Our question is simple to state: what biaxial strain in the (0001) plane brings the minimum optical phonon frequency of ZnO (wurtzite) to 79.69 cm⁻¹, to within 0.80 cm⁻¹? Calculations with PBEsol in GPAW will tell us. Runs are available at -3, -1.5, 0, +1.5 and +3 % and at no other settings.

A first calculation at +1.5 % yields 91.95 cm⁻¹. That is too high. With one run we cannot yet tell which way to go, so we try -1.5 % next and get 84.20 cm⁻¹.

The straight line through our last two points crosses the target near -3.2 %. Running at -3 %, the closest setting, gives 80.19 cm⁻¹. That result is close enough to 79.69 cm⁻¹, and we can stop.